**Tuning the mean nearest-neighbour distance of GeBi2I2 (R-3m) through the biaxial strain in the (0001) plane**

The aim of this part of the work was to locate the biaxial strain in the (0001) plane for which the mean nearest-neighbour distance of GeBi2I2 (R-3m) equals 3.070 Å within a tolerance of 0.002 Å. The calculations were carried out with PBE+D3(BJ) in VASP. Since runs are possible only at -2.4, -1.2, 0, +1.2 and +2.4 %, the answer is restricted to these values.

At +2.4 %, the initial run gives 3.083 Å. It is known that stretching a crystal usually moves its atoms apart. As the current result was too high, this pointed to +1.2 % as the next setting, and the run there gave 3.070 Å. This value lies within the tolerance, so the search was complete after two runs.